This search looks for the pressure that brings the band gap of SiGe2 (Imm2) to 1.000 eV within 0.010 eV. All runs use HSE06 in PySCF 2.15.1. As input, the calculations used structures previously relaxed with PBEsol. Runs are possible only at the following settings: 0, 2, 4 and 8 GPa.

A first run at 0 GPa comes out at 1.092 eV. Starting from an end setting gave a result that is too high. The search therefore proceeds in the one direction left open, to 4 GPa, where the result is 1.030 eV. Since the value moved the right way but fell short, 8 GPa is tried next, with a result of 0.971 eV. At this point the search stops with no setting inside the tolerance. For the neighbours 4 GPa and 8 GPa the results enclose 1.000 eV, and the nearer one is 8 GPa, with 0.971 eV. Drawing a straight line between the two results gives about 6.0 GPa for the target.